This search asks at which biaxial strain in the (001) plane MgW (Cmmm) reaches a volume per atom of 16.469 Å³, within 0.040 Å³. VASP 6.6.1 with PBEsol supplies the values. The available runs use -1.5, -0.75, 0, +0.75 and +1.5 %, and nothing lies in between.

We start at 0 % and obtain 16.655 Å³.

The current result is too high. Since stretching a crystal usually gives it more volume, the next run moves to -1.5 %, which gives 16.264 Å³.

A linear estimate gives about -0.71 %. Since -0.75 % is the nearest available setting, we run it and get 16.460 Å³.

With this value inside the tolerance, no further run is needed.